Looking through crystals that contain sulfur for a target mean nearest-neighbour distance

Here is how I searched the 13 crystals that contain sulfur for one with a mean nearest-neighbour distance of 3.05 Å, to within 0.03 Å. Each mean nearest-neighbour distance was calculated separately with r2SCAN in the unnamed code. I started from the known mean atomic mass of each candidate, listed in the table below.

```json
[
  {"candidate": "Sc4SeS2O3", "structure": "C2", "mean atomic mass (u)": 37},
  {"candidate": "Zn5Te2S3", "structure": "R3m", "mean atomic mass (u)": 68},
  {"candidate": "Hg6TeS5", "structure": "C2", "mean atomic mass (u)": 124},
  {"candidate": "ZnGaAsS", "structure": "R3m", "mean atomic mass (u)": 61},
  {"candidate": "Cu2ZnSnS4", "structure": "I-42m", "mean atomic mass (u)": 55},
  {"candidate": "Cd4SnTe2S3", "structure": "I4mm", "mean atomic mass (u)": 92},
  {"candidate": "Cd2HgSeS2", "structure": "Imm2", "mean atomic mass (u)": 95},
  {"candidate": "ZnHgS2", "structure": "P4/mmm", "mean atomic mass (u)": 83},
  {"candidate": "Ca3SiS", "structure": "Imma", "mean atomic mass (u)": 36},
  {"candidate": "Mg2HgSeS2", "structure": "Cm", "mean atomic mass (u)": 65},
  {"candidate": "Pb3TeS2", "structure": "P-3m1", "mean atomic mass (u)": 136},
  {"candidate": "Rb4Cd2CS2", "structure": "P4/mmm", "mean atomic mass (u)": 71},
  {"candidate": "YCuS2", "structure": "Pnma", "mean atomic mass (u)": 54}
]
```

Among crystals that contain sulfur, a higher mean atomic mass has mostly gone with a larger mean nearest-neighbour distance in earlier results, which helped decide which candidate to try.

The search began with Sc4SeS2O3, at 2.25 Å.

The value fell short, so I went on to Pb3TeS2, whose mean atomic mass of 136 u is higher. It came out at 3.04 Å.

That matches 3.05 Å, so this crystal is the one the search was after.